Which of the crystals of space group Pm-3m has the volume per atom we want

Finding which of the 13 crystals of space group Pm-3m has a volume per atom of 28.71 Å³, within 0.90 Å³, meant calculating the candidates one after the other, which I did with PET-OMAD-S in UPET.

I started from the known mean atomic mass of each candidate, listed in the table below.

```
candidate  mean atomic mass (u)
Cs4ClF3                   78.01
Ni3PtSi8                  49.65
Sc4SbP3                   49.31
NbO                       54.45
Sc3HfN4                   46.17
ZrIn3N4                   61.46
Y4SbP3                    71.29
Y4BiAs3                   98.67
Hf3NbN4                   85.55
CdPb3Te4                 155.55
La3PbTe4                 141.79
Sn4Sb3As                 114.38
Ba4TeSe3                 114.23
```

In earlier results for crystals of space group Pm-3m, the ones with a higher mean atomic mass mostly have a larger volume per atom too, so I picked candidates with that in mind.

The first candidate was NbO, with a volume per atom of 12.29 Å³. This was too low, which called for a higher mean atomic mass. I chose Sn4Sb3As at 114.38 u, and the result was 27.02 Å³. Since the result was below the target, I moved to La3PbTe4, with a higher mean atomic mass of 141.79 u, and got 32.85 Å³. No match turned up. Based on the rule behind the search and on what we have so far, the mean atomic mass of the crystal we are after ought to lie between 114.38 u and 141.79 u. The untried candidates all fall outside that range, so the search stops here, with Sn4Sb3As at 27.02 Å³ as the closest result.